Using LDA in GPAW 26.7.0, the ionisation energy of 9 films that contain silicon is calculated one candidate at a time until one lies within 0.1 eV of 8.1 eV. Values of the band gap for all candidates were available from earlier calculations and are collected below.

```
candidate	crystal structure	film	band gap (eV)
Si2GeSn(100)	Pmma	6.0 Å, H-capped	0.656
SiGe4(100)	C2/m	5.7 Å, H-capped	1.519
ZrSiO4(110)	I4_1/amd	9.3 Å	4.381
SiSe2O6(010)	P2_1/c	6.5 Å	2.457
SiC(110)	zinc blende	4.6 Å, H-capped	2.552
SiO2(001)	–	9 Å, O at the surface	3.666
Sc2Si2O7(110)	C2/m	15.1 Å	4.130
SiGeN2O(010)	Cc	5.6 Å	2.023
Si2Ge3C(100)	Imm2	3.6 Å	0.815
```

Since earlier results for films that contain silicon mostly pair a larger band gap with a higher ionisation energy, the candidates are chosen accordingly.

The first candidate is SiGe4(100), with an ionisation energy of 5.0 eV. Below the target, the search moves to a larger band gap and takes ZrSiO4(110) (4.381 eV). This gives 8.1 eV. This result lies within the tolerance, so this crystal is the one looked for.